We search among 8 films with (110) faces that contain zinc for a crystal with a work function of 4.13 eV, within 0.02 eV. We calculate the work function for one candidate at a time with PBEsol in SIESTA.

The table below gives the mean nearest-neighbour distance of every candidate from earlier calculations.

| candidate | crystal structure | film | mean nearest-neighbour distance (Å) |
|---|---|---|---|
| ZnCu(110) | CsCl type | 10.3 Å | 2.498 |
| Ti2ZnSi(110) | Pmmm | 9.0 Å | 2.623 |
| ScZn2Ag3(110) | – | 7 Å, Zn at the surface | 2.733 |
| La2ZnAu3(110) | – | 8 Å, Zn at the surface | 2.794 |
| TiZn(110) | CsCl type | 13.2 Å | 2.676 |
| Zn3Ni2Cu(110) | P4/mmm | 3.8 Å | 2.426 |
| ZnRu2Ge(110) | P4/mmm | 4.2 Å | 2.601 |
| Li2Zn3CuN3(110) | – | 10 Å, Cu at the surface | 1.984 |

The choice of candidates follows a trend seen in earlier results for films with (110) faces that contain zinc. In these, a larger mean nearest-neighbour distance usually comes with a smaller work function.

The first candidate is ZnCu(110), whose work function comes out at 4.49 eV. A larger mean nearest-neighbour distance should lower the result, so we calculate Ti2ZnSi(110), with 2.623 Å, and find 4.28 eV. From a straight line through the two most recent results, the target corresponds to a mean nearest-neighbour distance of about 2.712 Å. The closest remaining crystal is ScZn2Ag3(110) (2.733 Å), with a result of 3.98 eV. A linear estimate from the last two results places the target near a mean nearest-neighbour distance of 2.678 Å. The nearest remaining candidate, TiZn(110) with 2.676 Å, yields 4.13 eV. This crystal is therefore the one we look for, and the search ends.